The question here is which strain along [001] under uniaxial stress brings the volume per atom of Ta (P4_2/mnm) to 17.96 Å³, with a tolerance of 0.01 Å³. The runs were done with PBEsol in Quantum ESPRESSO 7.5. Only the settings -3, -2, -1 and 0 % are available for runs.

The first run, at 0 %, gives 18.02 Å³. The current result is too high. We know that stretching a crystal usually gives it more volume, so we move to -1 %, and the value there is 17.97 Å³. That is within the tolerance, which ends the search after two runs.